Search among 10 crystals of space group Amm2 for a minimum direct gap of 2.0 eV, tolerance 0.1 eV. Method: PBE in VASP 6.6.1, one candidate per run.

From earlier calculations, the volume per atom of every candidate is known. It is listed below.

| candidate | volume per atom (Å³) |
|---|---|
| TaPb2BiO6 | 17.905 |
| MgCd3Te4 | 35.787 |
| MgZnSn4O10 | 13.583 |
| MgZnGe4O10 | 11.119 |
| K6SbPTe8 | 39.831 |
| MgZnSi4O10 | 9.839 |
| Mg3Cd5Te8 | 35.555 |
| NaLiCl2O8 | 13.714 |
| Mg3Zn5O8 | 12.868 |
| Mg2Zn2SeS3 | 22.468 |

Earlier results for crystals of space group Amm2 show that a larger volume per atom mostly goes with a smaller minimum direct gap. This guides the choice.

1. We start with MgCd3Te4. Result: 0.9 eV.
2. The value falls short. A crystal with a smaller volume per atom should help. Mg2Zn2SeS3, at 22.468 Å³, gives 2.1 eV.

This crystal fits the target 2.0 eV. The search ends here, after two runs.